At which share of Hf replaced by Zr does the mean nearest-neighbour distance of HfO2 (P4_2/nmc) reach 2.0595 Å, within 0.0005 Å? Calculations with PBEsol in VASP answer this. Runs are available only at 0, 25, 50 and 75 %.

Starting at 25 % gives a value of 2.0586 Å. Since the value is too low and its trend unknown, the next run goes to 75 % and gives 2.0682 Å. With the target between the values at 25 % and 75 %, the run at 50 % comes next and gives 2.0598 Å. The target of 2.0595 Å is met within the tolerance, and the search is complete. Interpolating between the runs places exactly 2.0595 Å at about 43.7 %.